To find the biaxial strain in the (001) plane that brings the mean nearest-neighbour distance of YAgTeS (Pmm2) to 2.6591 Å (within 0.0010 Å), a series of PET-OMat-S+D3(BJ) calculations was run in UPET. Runs are available only at -2, -1, 0, +1 and +2 %.

First, at -1 %: 2.6524 Å. The value so far is too low. Since stretching a crystal usually moves its atoms apart, the next run moves to 0 %, which gives 2.6589 Å. That is within tolerance of the target, so the search stops here.